Finding the pressure that gives FeCo2Te4 (C2/m) its target lattice parameter a

This memo tracks a search: for FeCo2Te4 (C2/m), what pressure brings the lattice parameter a to 12.257 Å within 0.040 Å? Each run uses MACE-MPA-0 in MACE. The choice is restricted to the settings we can actually run, which are 0, 2.5, 5 and 10 GPa.

Our first run is at 0 GPa. It comes out at 12.672 Å. So far the result is too high. We know that pressure usually shortens the lattice parameters, so that points to 2.5 GPa as the next setting. It gives 12.418 Å. From the last two runs, a linear estimate lands at about 4.1 GPa. The closest setting we can use is 5 GPa. Result: 12.246 Å. That result is within the tolerance, which wraps up the search after three runs.